Which of 10 crystals that contain gallium has a maximum zone-centre phonon frequency without LO shift of 700.44 cm⁻¹ within 20.00 cm⁻¹? Candidates are calculated one at a time with SevenNet-0+D3(BJ) in SevenNet 0.13.0. Bulk modulus for each candidate, from earlier calculations:

| candidate | bulk modulus (GPa) |
|---|---|
| GaInS2 (R3m) | 35.51 |
| Al2GaInS6 (R3) | 88.66 |
| GaIn3Se2S2 (Pm) | 31.89 |
| Ga4TeSe3 (P3m1) | 28.73 |
| Ga7InSe7S (P3m1) | 32.14 |
| YSc4GaN6 (Cm) | 210.37 |
| Ga3InSe4 (Cm) | 30.73 |
| Ga8As3P5 (Pm) | 74.74 |
| LaGa2BiO6 (R3) | 139.68 |
| GaInS2 (P6_3mc) | 33.44 |

The choice of candidate follows a trend seen in earlier results for crystals that contain gallium. There, a higher bulk modulus mostly comes with a higher maximum zone-centre phonon frequency without LO shift.

1. Ga3InSe4 is calculated first. Its maximum zone-centre phonon frequency without LO shift is 275.13 cm⁻¹.
2. The last value is too low. Moving to a higher bulk modulus, the next candidate is YSc4GaN6, with 210.37 GPa. It gives 701.61 cm⁻¹.

The target of 700.44 cm⁻¹ is met by this crystal, and the search stops here.